### Search over strain along [100] under uniaxial stress for a chosen mean nearest-neighbour distance of Al2GaB2As5 (Imm2)

Using r2SCAN in the unnamed code, I searched for the strain along [100] under uniaxial stress at which Al2GaB2As5 (Imm2) has a mean nearest-neighbour distance of 2.2806 Å, to within 0.0010 Å. The available runs cover -3, -2, -1 and 0 % and nothing in between.

At 0 % the result is 2.2883 Å.

With the value too high, I used what is known from physics: stretching a crystal usually moves its atoms apart. That pointed me to -1 %, and the run gave 2.2812 Å. That is within the tolerance, so I ended the search here after two runs.